# Finding the thickness of a film with (100) faces that gives TiW2 (C2/m) the mean nearest-neighbour distance we want

The question here is simple: which thickness of a film with (100) faces gives TiW2 (C2/m) a mean nearest-neighbour distance of 2.6866 Å, to within 0.0030 Å? We answer it step by step with EAM calculations in LAMMPS 22 Jul 2025. We are limited to a fixed set of settings here, namely 3.9, 7.8, 11.8 and 15.7 Å, so no other values can be chosen.

Our first calculation is at 11.8 Å. The result is 2.6991 Å. Too high, then. One run alone does not show the direction, so we also run at 3.9 Å, which gives 2.6399 Å. Since the target falls between the values at 3.9 Å and 11.8 Å, the next run is at 7.8 Å, in between. This gives 2.6871 Å. This is within the tolerance, so the search ends here.